At which strain along [1-100] under uniaxial stress does the uniaxial stress of Bi4As2Se3 (P-3m1) equal 1.208 GPa, within 0.100 GPa? HSE06+D3 calculations in VASP are used to answer this. Runs are available at -1.5, -0.75, +0.75 and +1.5 % and at no intermediate or further settings.

At +0.75 %, the first calculation gives 0.603 GPa. So far the result is too low. From physics, more stretching needs more tensile stress. Accordingly, +1.5 % was run next, and it gave 1.213 GPa. This is within the tolerance, so the search ends after two runs.